## Biaxial strain in the (0001) plane required for a target in-plane stress in ReMo3S8 (P-6m2)

Calculations with PBE+D3(BJ) in the unnamed plane-wave code were used to find the biaxial strain in the (0001) plane at which the in-plane stress of ReMo3S8 (P-6m2) came to 5.730 GPa, to within 0.600 GPa. Runs were available for -3, -1.5, +1.5 and +3 %, and only for these.

The search began at -1.5 %, which gave -3.391 GPa.

+3 % was run next and gave 5.566 GPa. It lay on the side indicated by physics, since more stretching needs more tensile stress and the value so far had been too low. The search ended here, since the result was within the tolerance.